Among 14 films with (11-20) faces, we look for one with an electron affinity of 2.10 eV within 0.06 eV. PBEsol calculations in the unnamed code handle one candidate after the other. Each candidate already has a band gap from earlier calculations. The table collects these values.

```
candidate	crystal structure	film	band gap (eV)
BeCdHgSe3(11-20)	P3m1	8.1 Å	1.358
Al2SbP(11-20)	R3m	10.3 Å	0.358
Ca2BrCl3(11-20)	P-6m2	7.1 Å	4.221
GaCuO2(11-20)	R-3m	7.4 Å	0.652
Al2O3(11-20)	R3m	4.5 Å	2.902
AlGa4P2N3(11-20)	R3m	6.8 Å	1.267
ZnSe(11-20)	wurtzite	4.0 Å	2.763
GaIn3AsN3(11-20)	P3m1	3.6 Å	1.385
ScGa3C3(11-20)	P-6m2	6.9 Å	0.314
Sr2ScBiO6(11-20)	R-3	11.6 Å	1.283
GeSn5C4(11-20)	R3m	7.5 Å	0.411
Cd4TeS3(11-20)	R-3m	7.8 Å	0.211
InBP2(11-20)	R3m	9.1 Å	0.236
Sr2Au2AsP(11-20)	P-6m2	8.8 Å	0.442
```

Among films with (11-20) faces, a larger band gap mostly goes with a smaller electron affinity, according to earlier results. The search uses this to pick candidates. Al2SbP(11-20) comes first and gives an electron affinity of 4.63 eV. Too high, so we choose Ca2BrCl3(11-20), whose band gap is larger at 4.221 eV. Its result is 2.12 eV. This crystal meets the target, and the search ends.